**Identifying, among crystals that contain indium, a crystal of given band gap**

Which of 13 crystals that contain indium has a band gap of 1.792 eV, within 0.100 eV, is determined by calculating the band gap of one candidate at a time with TASK in VASP. Geometries were taken from a prior relaxation with r2SCAN. The following table lists the mean atomic mass, already known, for each candidate.

| candidate | structure | mean atomic mass (u) |
|---|---|---|
| GaInBiAs | Pmm2 | 117 |
| In5As2PN2 | R3m | 78 |
| Sc2In2BN5 | R3m | 40 |
| La2AlInO6 | R-3 | 52 |
| Ga2InAs2P | P3m1 | 73 |
| Ga3InAs2N2 | P3m1 | 63 |
| Al2InSbP2 | Cm | 59 |
| AlIn2SbP2 | P3m1 | 73 |
| NbInO4 | I-4m2 | 45 |
| AlIn3As2P2 | R3m | 73 |
| AlGa2In2Sb5 | I-4m2 | 100 |
| GaIn4Sb2P3 | Imm2 | 87 |
| Sc2AlIn2N5 | R3m | 42 |

Among crystals that contain indium, a higher mean atomic mass has in earlier results mostly gone with a smaller band gap, and the choice is made accordingly. The search begins with Ga2InAs2P, which gives 1.063 eV. This is below the target, so a crystal with a lower mean atomic mass is taken next: Ga3InAs2N2, with a mean atomic mass of 63 u. It gives 0.000 eV. For Ga3InAs2N2, the result departs from the target instead of approaching it. This indicates that the mean atomic mass does not account for everything. The search continues nonetheless. With the value too low, the next choice is Sc2In2BN5, whose mean atomic mass of 40 u is lower. The calculation gives 1.722 eV. The value is within the tolerance of the target, so this is the crystal that was looked for, and three runs were needed.